**Crystals of space group Cm: search by minimum optical phonon frequency**

Which of 14 crystals of space group Cm has a minimum optical phonon frequency of 51 cm⁻¹, within 3 cm⁻¹? We calculate the minimum optical phonon frequency one candidate at a time with MACE-MPA-0 in MACE. The table below lists the bulk modulus of each candidate from earlier calculations.

| candidate | bulk modulus (GPa) |
|---|---|
| Y2TaSbO8 | 112 |
| Ir4SiGe3 | 169 |
| Nb5Se3S | 125 |
| CoNi3Pt2 | 217 |
| ZnPb3Se2S2 | 18 |
| GaInBiAs | 41 |
| In2GeSnO7 | 98 |
| HfSiN2O | 96 |
| Si4SnC | 71 |
| Hf2Ta3WC6 | 347 |
| In2Ni3Sb2 | 88 |
| GaIn4Sb4N | 47 |
| W4MoC5 | 465 |
| Mg5MnTe4Se2 | 38 |

Earlier results for crystals of space group Cm show that those with a higher bulk modulus mostly have a higher minimum optical phonon frequency. We use this to guide the choice. For Nb5Se3S, the first candidate, we get 79 cm⁻¹. This is too high, so we move to a crystal with a lower bulk modulus: ZnPb3Se2S2, with 18 GPa. It gives 21 cm⁻¹. A straight line through the last two results puts the target at a bulk modulus of about 73 GPa. Of the crystals left, Si4SnC comes nearest, with 71 GPa. It gives 52 cm⁻¹. This crystal meets the target of 51 cm⁻¹, so the search ends after three runs.